The band gap of Ba2LaTaO6 (C2/m) is to reach 5.15 eV within 0.01 eV. The pressure needed is found by calculations with HSE06 in the unnamed plane-wave code. The available settings are limited to 0, 2.5, 5 and 10 GPa.

Run 1 at 0 GPa: 5.12 eV. With the value from the extreme setting too low, the search moves inward to 5 GPa, which gives 5.18 eV. The last two runs, joined by a straight line, put the target near 2.5 GPa. At 2.5 GPa, the closest setting available: 5.15 eV. The search is complete after three runs, as this result lies within tolerance.